Sought among 11 crystals of space group P3m1 that contain oxygen: a bulk modulus of 116.5 GPa, within 2.0 GPa. Candidates are calculated one at a time with PBEsol in GPAW.

Below are the formation energies of all candidates, as calculated earlier.

| candidate | formation energy (eV/atom) |
|---|---|
| Mg2ZnCdO4 | -1.9143 |
| LaLuO3 | -3.4521 |
| MgZnCd2O4 | -1.4891 |
| LuYO3 | -3.5798 |
| Zn3CdO4 | -1.3179 |
| ZnCdO2 | -1.1895 |
| LaCeO3 | -3.3546 |
| ScInO3 | -2.5150 |
| MgZnO2 | -2.0577 |
| Zr2HfPb3O9 | -2.5527 |
| CaZn3O4 | -1.7433 |

Earlier results for crystals of space group P3m1 that contain oxygen show that a higher formation energy mostly goes with a lower bulk modulus. This guides the choice of candidates. MgZnCd2O4 first. Its bulk modulus comes out as 109.1 GPa. Below the target, so a lower formation energy is tried next. Mg2ZnCdO4, at -1.9143 eV/atom, gives 117.6 GPa. This crystal is the one looked for, and the search ends here.